Matching a set Young's modulus within crystals of space group P-4m2 that contain phosphorus

Which of the 12 crystals of space group P-4m2 that contain phosphorus reaches a Young's modulus of 52.75 GPa, within 5.00 GPa, follows from calculations with PET-OMat-S in UPET 0.3.1, run for one candidate at a time.

Earlier calculations provide the formation energy of every candidate. The table shows these values.

| candidate | formation energy (eV/atom) |
|---|---|
| Ni2PBr | −0.106 |
| GaBP2 | −0.196 |
| In2AsP | −0.226 |
| In4SbAsP2 | −0.172 |
| Ti4Ni3P8 | −0.806 |
| Ni2PCl | −0.283 |
| In2SbP | −0.126 |
| Al2SbP | −0.322 |
| In6Sb5P | −0.110 |
| InB3P4 | −0.129 |
| Li2HfCoP2 | −0.695 |
| Ga2SbP | −0.212 |

Earlier results for crystals of space group P-4m2 that contain phosphorus show that those with a higher formation energy mostly have a lower Young's modulus. This guides the choice of candidates.

Starting with Li2HfCoP2, the search obtains 76.14 GPa.

Too high. A candidate with a higher formation energy follows, namely Al2SbP at −0.322 eV/atom, and yields 88.78 GPa.

Contrary to the rule of thumb, the value for Al2SbP lies further from the target, so other factors besides the formation energy play a part. Since the value lies above the target, the search picks In4SbAsP2, whose formation energy of −0.172 eV/atom is higher. It gives 63.20 GPa.

The last two results, joined by a straight line, point to a formation energy of about −0.111 eV/atom. In6Sb5P (−0.110 eV/atom) lies nearest and gives 49.80 GPa.

This matches the target of 52.75 GPa, and the search ends after four runs.